Using SIESTA at the PBE level, we looked for a crystal among 9 films with (111) faces whose ionisation energy is 4.10 eV, within 0.20 eV, one calculation at a time.

For each candidate, the band gap from earlier calculations is as follows:

```
candidate,crystal structure,film,band gap (eV)
Ge3H(111),–,"10 Å, H-capped, H at the surface",0.69
Mg2Sn(111),antifluorite,3.9 Å,0.23
Si(111),diamond,"15.7 Å, H-capped",0.95
C(111),diamond,"4.1 Å, H-capped",3.91
CaF2(111),fluorite,12.5 Å,6.97
Na2O(111),antifluorite,19.2 Å,1.74
Na2Li8O5(111),–,"13 Å, Na at the surface",0.61
PbF2(111),fluorite,10.4 Å,4.20
CdF2(111),fluorite,19.0 Å,3.00
```

Earlier results for films with (111) faces suggest that the ionisation energy is mostly higher where the band gap is larger, and the search uses this as a guide.

For Si(111), the first candidate, the ionisation energy is 4.79 eV. The value is too high, so the next candidate, Mg2Sn(111), has a smaller band gap (0.23 eV). It yields 3.35 eV. Linearly, the target should lie at a band gap of about 0.60 eV. The nearest remaining crystal is Na2Li8O5(111) (0.61 eV), which gives 0.97 eV. The rule of thumb fails for Na2Li8O5(111), whose result moved away from the target. Clearly the band gap is not the whole story, and the search continues. Since the value falls short, we chose Ge3H(111), with a larger band gap of 0.69 eV, and obtained 4.25 eV. This is the crystal sought, so the search ends here.